**Pressure as a control of the lattice parameter a in In2Pt (antifluorite)**

We determine the pressure at which the lattice parameter a of In2Pt (antifluorite) reaches 6.3549 Å, within 0.0040 Å, using PBEsol calculations in VASP 6.6.1. Calculations are available only at 0, 1, 2, 3 and 4 GPa.

Starting at 0 GPa, we obtain 6.3732 Å. The value so far is too high. Since pressure usually shortens the lattice parameters, the next run used 1 GPa, which gave 6.3547 Å. The result meets the target of 6.3549 Å within the tolerance, ending the search after two runs. Exactly 6.3549 Å would follow at about 0.99 GPa, by interpolation between the runs.